Target: a volume per atom of 9.94 Å³ ± 0.02 Å³ for TiC (rock salt). Setting varied: uniaxial strain along z. Method: r2SCAN, run in the unnamed plane-wave code. Only the settings -3, -2.5, -2, -1.5, -1, -0.5 and 0 % are available for runs.

First run: 0 %, giving 10.13 Å³. The result so far is too high. As stretching a crystal usually gives it more volume, the search moves to -0.5 %, which yields 10.08 Å³. A straight line through the last two runs reaches the target at about -1.90 %. The nearest available setting is -2 %, which gives 9.93 Å³. The result is close enough to 9.94 Å³, and the search is complete after three runs.